Sought: the pressure at which GaAlN2 (P4/mmm) has a lattice parameter c of 4.09 Å, within 0.01 Å. Calculations with PBEsol in VASP. Only the settings 0, 5, 10 and 20 GPa are available for runs.

First run at 0 GPa gives 4.14 Å.

As pressure usually shortens the lattice parameters, a value that is too high points to 5 GPa. That run gives 4.12 Å.

A straight line through the last two runs reaches the target at about 12.5 GPa. The nearest available setting, 10 GPa, gives 4.09 Å.

The search is complete after three runs, as this result lies within tolerance.